Which of 8 crystals of the Cu3Au type that contain nickel has a density of states near the Fermi level of 0.994 states/eV per atom, within 0.050 states/eV per atom? We calculate the density of states near the Fermi level for one candidate at a time. Each run uses PBE in Elk. These calculations start from structures relaxed with PBEsol. We already have the mean atomic mass of each candidate. The table shows these values.

```
candidate  mean atomic mass (u)
Ni3Pt                        93
Be3Ni                        21
Ni3Sb                        74
Ni3P                         52
NiPd3                        94
Zn3Ni                        64
MnNi3                        58
AlNi3                        51
```

Earlier results for crystals of the Cu3Au type that contain nickel show a trend. Those with a higher mean atomic mass mostly have a higher density of states near the Fermi level. We use this to choose the next candidate.

Be3Ni is calculated first. Its density of states near the Fermi level is 0.317 states/eV per atom. We are below the target. Next is Ni3P, with a higher mean atomic mass of 52 u. Its result is 0.985 states/eV per atom. The value agrees with 0.994 states/eV per atom within the tolerance. So this crystal is the one we wanted.